Target: a minimum direct gap of 2.673 eV, within 0.200 eV, among 16 crystals with the rock-salt structure. Candidates are calculated one at a time with PBE in FLEUR. All crystal structures come from a prior relaxation with PBEsol. Candidates and their known mean atomic mass:

```
candidate  mean atomic mass (u)
RbBr                       82.7
MgO                        20.2
KCl                        37.3
CsH                        67.0
KBr                        59.5
NaF                        21.0
CaTe                       83.8
PbSe                      143.1
CuCl                       49.5
CsI                       129.9
TlBr                      142.1
AgCl                       71.7
NaH                        12.0
CsF                        76.0
BaSe                      108.2
BaO                        76.7
```

For crystals with the rock-salt structure, earlier results indicate that minimum direct gaps mostly fall as mean atomic masses rise. Candidates are chosen accordingly.

1. MgO is calculated first: 4.694 eV.
2. Above target. AgCl, whose mean atomic mass is higher at 71.7 u, gives 3.204 eV.
3. Linear estimate: target at mean atomic mass ≈ 90.1 u. The closest remaining candidate, CaTe at 83.8 u, gives 2.561 eV.

This crystal satisfies the search for 2.673 eV. Total: three runs.